For Re (hcp), the pressure is sought at which the elastic constant C12 amounts to 304.1 GPa, with a tolerance of 1.0 GPa. Calculations with PBEsol in Quantum ESPRESSO 7.5 serve to find it. The settings open to calculation are restricted to 0, 2, 4 and 8 GPa.

The first run, at 0 GPa, gives 296.6 GPa.

The first run was made at the outermost setting available, and the value it gave lies below the target. Only settings on one side therefore remain, and the next run is made at 2 GPa, which gives 304.2 GPa. With this result the target of 304.1 GPa is reached within the tolerance, and the search is ended.